## Target transverse speed of sound in crystals that contain gold

The question is which of 12 crystals that contain gold reaches a transverse speed of sound of 2.19 km/s, with a tolerance of 0.07 km/s. Candidates are calculated individually with PET-MAD-S 1.6 in UPET.

For each candidate, the mean atomic mass is available in advance:

```
candidate              mean atomic mass (u)
ZnGaAuSe3 (Cm)                        94.83
Au2O (Pn-3m)                         136.65
YAu (CsCl type)                      142.94
Mg4Cu3AuSn4 (P-43m)                   79.97
Cu3Au (Cu3Au type)                    96.90
Ag2AuSn (P-3m1)                      132.85
AuP2 (P2_1/c)                         86.31
InAuPd2 (P-3m1)                      131.16
InAgAu (half-Heusler)                139.89
ZnAu2GeTe2Se2 (P1)                   118.14
RbLi2Au3 (P-3m1)                     115.04
Cs2CdAu4S4 (Ibam)                    117.67
```

The candidates are crystals that contain gold. For such crystals that contain gold, earlier results link a higher mean atomic mass with a lower transverse speed of sound in most cases. The choice relies on this link.

1. YAu is calculated first and gives 1.73 km/s.
2. To bring the value up, InAuPd2 is calculated next, with a lower mean atomic mass of 131.16 u. It yields 1.65 km/s.
3. The rule of thumb fails for InAuPd2, whose result lies further from the target. The mean atomic mass is thus not decisive on its own, and further candidates are calculated. Since the value is below the target, a crystal with a lower mean atomic mass is chosen next. This is RbLi2Au3 (115.04 u), which gives 1.27 km/s.
4. The value for RbLi2Au3 went the wrong way, which shows that mean atomic mass does not fully determine the result. The search continues. Since the value is below the target, a crystal with a lower mean atomic mass is chosen next. This is AuP2 (86.31 u), which gives 2.21 km/s.

This crystal is the one that was looked for, and the search ends here.